We search 12 crystals of three elements for one with a band gap of 7.67 eV, within 0.10 eV, and calculate each candidate in turn with PBE+D3 in CP2K. We take the structures from an earlier relaxation with r2SCAN. We start from the mean atomic mass, already known for all candidates:

| candidate | structure | mean atomic mass (u) |
|---|---|---|
| K2SiF6 | Fm-3m | 24 |
| Cs2SnBr6 | Fm-3m | 96 |
| Ga5Sb4As | P4/mmm | 91 |
| Al2InSb3 | P3m1 | 89 |
| GaIn2As3 | Imm2 | 87 |
| ZnAg6Sn | Pmm2 | 104 |
| SiSn3O8 | P2 | 43 |
| Cd2HF3 | Pn-3m | 47 |
| CsRbO2 | Imm2 | 63 |
| Ga2HgAs2 | Cmmm | 98 |
| Al2GaAs3 | Imm2 | 58 |
| Ga2InSb3 | Imm2 | 103 |

Among crystals of three elements, a higher mean atomic mass mostly goes with a smaller band gap, according to earlier results. This guides which candidate we try. First comes Ga2HgAs2, with a result of 0.00 eV. This is too low, so we move to a crystal with a lower mean atomic mass: SiSn3O8, with 43 u. It gives 1.65 eV. The value falls short, and K2SiF6 (mean atomic mass 24 u, which is lower) comes next, giving 7.71 eV. That makes this crystal the one we want, and we stop here.